The aim is to find which of 11 crystals of four elements has a maximum zone-centre phonon frequency without LO shift of 471.0 cm⁻¹, within 20.0 cm⁻¹. The maximum zone-centre phonon frequency without LO shift is calculated with SevenNet-0+D3(BJ) in SevenNet, one candidate at a time.

For all candidates, the mean atomic mass is available in advance, as shown below.

| candidate | mean atomic mass (u) |
|---|---|
| PrBiSe2Cl2 (P4mm) | 96.5 |
| Zn4TeSeS2 (P3m1) | 66.5 |
| Sr2HfSnO6 (I4/m) | 56.8 |
| KNa4AgSb2 (R-3m) | 60.3 |
| Ga2In2SeS3 (Cm) | 68.0 |
| Bi4BrCl3O4 (Amm2) | 90.5 |
| Sc2GaInO6 (P-6m2) | 37.0 |
| ZrHf2TiS8 (P2/m) | 62.7 |
| ScNbPb2O6 (P4/mmm) | 64.8 |
| In4TeSe2S (P3m1) | 97.1 |
| Cu2BiSbO4 (P2_1/m) | 65.2 |

Among crystals of four elements, a higher mean atomic mass has mostly gone with a lower maximum zone-centre phonon frequency without LO shift in earlier results, and the search makes use of this.

1. The first candidate is Sc2GaInO6, whose maximum zone-centre phonon frequency without LO shift comes out as 696.3 cm⁻¹.
2. Because the last result is too high, the search moves to a crystal with a higher mean atomic mass, namely Sr2HfSnO6 (56.8 u). The result is 770.3 cm⁻¹.
3. Here the rule of thumb fails: Sr2HfSnO6 moves the result away from the target. The mean atomic mass alone cannot predict the outcome, so the search proceeds. Since the result is above the target, a crystal with a higher mean atomic mass is chosen next. This is Bi4BrCl3O4, whose mean atomic mass is 90.5 u, and its result is 477.0 cm⁻¹.

Since this result is within the tolerance of the target value, the search among the candidates is complete.